## Searching crystals that contain oxygen for a chosen density

The search covers 12 crystals that contain oxygen, looking for one with a density of 5.079 g/cm³, within 0.200 g/cm³. Each candidate is calculated separately with MACE-MPA-0 in MACE 0.3.16. The mean atomic mass of every candidate is already known and listed below.

\begin{tabular}{lrr}
\hline
candidate & structure & mean atomic mass (u) \\
\hline
TaAlGe2O6 & P4/mmm & 44.9 \\
PdGeO2 & R-3m & 52.8 \\
MgZn5O6 & P3m1 & 37.3 \\
Au4SO & P-43m & 139.3 \\
Li3AlGa2O6 & P31m & 23.6 \\
NaLi2CuO2 & I4mm & 22.1 \\
Zr3N2O3 & Cmc2\_1 & 43.7 \\
Ba3CaNb2O9 & P-3m1 & 52.1 \\
BaSn2PbO6 & Pm & 67.8 \\
CuSnO3 & C2/m & 46.1 \\
ZrSiO4 & P2\_1/m & 30.6 \\
WGeO5 & Pmma & 48.1 \\
\hline
\end{tabular}

Earlier results for crystals that contain oxygen show that those with a higher mean atomic mass mostly have a higher density. This guides the choice of the next candidate. For NaLi2CuO2, the first candidate, the result is 3.025 g/cm³. The value falls short, which calls for a higher mean atomic mass. Next comes Ba3CaNb2O9, with 52.1 u, and it yields 5.651 g/cm³. If the last two results are joined by a straight line, the target falls at a mean atomic mass of roughly 45.6 u. Of the remaining crystals, CuSnO3 (46.1 u) is nearest, and it yields 5.714 g/cm³. Contrary to the rule of thumb, CuSnO3 lands further from the target, a sign that mean atomic mass alone does not decide the outcome. We go on. Since the result is too high, the search turns to ZrSiO4, whose mean atomic mass is lower at 30.6 u. Its result is 4.584 g/cm³. A straight-line estimate from the last two runs calls for a mean atomic mass of around 37.4 u. Next comes MgZn5O6, the nearest remaining candidate at 37.3 u, which gives 5.002 g/cm³. That matches the target of 5.079 g/cm³ within the tolerance, so the search ends with this crystal.